# Volume per atom of ZrTiSi4 (F222) as a function of biaxial strain in the (010) plane

Target: volume per atom of ZrTiSi4 (F222) equal to 15.32 Å³ ± 0.04 Å³, varying the biaxial strain in the (010) plane. Method: PBE, run in CP2K. Runs can be performed at -1.6, -0.8, 0, +0.8 and +1.6 %, and at no other setting.

Starting at 0 %, the result is 15.50 Å³.
Present result: too high. Relevant relation: stretching a crystal usually gives it more volume. Next setting: -0.8 %. Result at -0.8 %: 15.29 Å³.
The tolerance is met, and no further runs are needed. The search took two runs.